Finding the number of layers at which GaS (P-6m2) reaches a target electron affinity

Using GPAW at the PBE+D3(BJ) level, I search for the number of layers that brings the electron affinity of GaS (P-6m2) to 3.769 eV, with a tolerance of 0.010 eV. Only the settings 1, 2, 3 and 4 layers could be computed, so the answer has to be chosen from among them.

I begin at 3 layers, where I find 3.976 eV. The value lies above the target. With only one point I cannot tell the direction, so I try 4 layers next and obtain 3.982 eV. I reverse direction and go to 2 layers, because the last step went the wrong way. It gives 3.894 eV. Since the previous step went the right way but not far enough, the next run is at 1 layer. The result is 3.766 eV. The result agrees with 3.769 eV within the tolerance, which concluded the search. In total I made four runs.